Which pressure brings the band gap of TlBiS2 (R-3m) to 0.68 eV, give or take 0.01 eV? The answer comes from r2SCAN calculations in VASP. The data set covers 0, 0.5, 1.5 and 2 GPa and no intermediate settings.

The search opens with a run at 0 GPa, which gives 0.73 eV.

A first run at the edge of the range gave a value that was too high. Because settings remain on one side only, 0.5 GPa is tried next. It gives 0.69 eV. That result is close enough to 0.68 eV, and the search stops after two runs.